### Setting the change in volume per atom of Al2GaAs3 (Imm2) by pressure

At which pressure does the change in volume per atom of Al2GaAs3 (Imm2) come to -5.6 %, within 0.3 %? Calculations with PBEsol in SIESTA answer this. Calculations can be carried out for 1.5, 3, 4.5 and 6 GPa only, and at no other setting.

At 3 GPa, the first result is -3.9 %.

Too high. To establish the direction, the next run is at 4.5 GPa, which gives -5.5 %.

The result meets the target of -5.6 % within tolerance. The search ends after two runs.